# Which of the crystals with the half-Heusler structure that contain arsenic has the band gap I want?

The question now is which of 8 crystals with the half-Heusler structure that contain arsenic has a band gap of 0.54 eV, to within 0.03 eV. I calculate the band gap with LDA in ABINIT, one candidate at a time. I start from the volume per atom of the candidates, which is known from earlier calculations:

| candidate | volume per atom (Å³) |
|---|---|
| InIrAs | 19.011 |
| ZrCoAs | 15.611 |
| TaRuAs | 16.802 |
| LiZnAs | 16.212 |
| LiCdAs | 19.395 |
| MgAgAs | 19.213 |
| CaAuAs | 21.919 |
| NbFeAs | 14.576 |

For crystals with the half-Heusler structure that contain arsenic, I know from earlier results that the band gap mostly falls as the volume per atom rises. Where I need a smaller band gap, I pick a candidate whose volume per atom is larger.

Starting with CaAuAs, I get 0.00 eV. Too low, then. I move to InIrAs, whose volume per atom is smaller at 19.011 Å³, and get 0.00 eV. That is too low, so I turn to a crystal with a smaller volume per atom: LiZnAs, at 16.212 Å³. It gives 0.77 eV. A straight line through the last two results puts the target at a volume per atom of about 17.048 Å³. Of the crystals left, TaRuAs comes nearest, at 16.802 Å³, and it gives 0.54 eV. The result lies within the tolerance of the target, which makes this the crystal I wanted.